Here we search for the shear strain between [001] and [100] that gives Ge2SiN4 (Imma) a mean nearest-neighbour distance of 1.8986 Å, to within 0.0006 Å. The calculations are done with PBEsol, using GPAW 26.7.0. Only the following settings are open to us for calculations: 0, +1.8, +3.6 and +5.4 %. Any answer must come from one of these.

We begin at 0 %. This first run gives 1.9019 Å. With +3.6 %, the next run gives 1.8968 Å. We chose this setting because the first run, made at one end of the range, gave a value that was too high, which leaves only the settings on one side. A linear estimate from the last two runs puts the target at about +2.3 %. The nearest setting we can use is +1.8 %, which gives 1.8999 Å. The search stops here with no match. A straight line between the results for +1.8 % and +3.6 % reaches 1.8986 Å at about +2.6 %, but those two neighbouring settings are the nearest we can use, and neither result is within the tolerance. The closer one is +1.8 %, at 1.8999 Å.

To keep track of the steps, all runs are collected here in the order they were carried out.

| strain (%) | mean nearest-neighbour distance (Å) |
|---|---|
| 0 | 1.9019 |
| 3.6 | 1.8968 |
| 1.8 | 1.8999 |